## Selecting from crystals that contain germanium on the basis of band gap

Among 15 crystals that contain germanium, the aim is to find one with a band gap of 0.381 eV, within 0.080 eV, by calculating the band gap with LDA in PySCF 2.15.1 for one candidate after another. Structural relaxation preceded these calculations and was done with PBE.

Each candidate's mean atomic mass is known beforehand and appears in the table below.

```
candidate            structure  mean atomic mass (u)
Ge3N4                   P6_3/m                    39
Hg4GeSnSe8                  C2                   116
SnGeSiC                   P3m1                    58
GeSn2Pb                   P3m1                   129
WMoSi2Ge2                 P4mm                    80
Ge3Sn                    P-4m2                    84
RbGeI3        cubic perovskite                   108
GeSnO4                    Cmmm                    43
Si7Ge                    P-43m                    34
Si3Ge5                   P-43m                    56
Ge2SnTe2S                   Cm                    92
Mn2CoCuGeSn              P-6m2                    71
Li4GeO4                   Cmcm                    18
Si7GeC8                   P3m1                    23
CeYCu4Si2Ge2              P4mm                    68
```

Since earlier results for crystals that contain germanium show a higher mean atomic mass mostly going with a smaller band gap, the candidates are chosen accordingly. Calculated first, Si7GeC8 gives 2.041 eV. Too high a result calls for a higher mean atomic mass, and Mn2CoCuGeSn, with 71 u, gives 0.000 eV. Linear estimation from the last two results suggests a mean atomic mass of about 62 u. Nearest among those left is SnGeSiC, with 58 u, which gives 0.000 eV. Since the result is too low, the next candidate has a lower mean atomic mass. This is GeSnO4, at 43 u, and it gives 0.361 eV. Since this is within the tolerance of the target value, this crystal is the one that was looked for, found after four runs.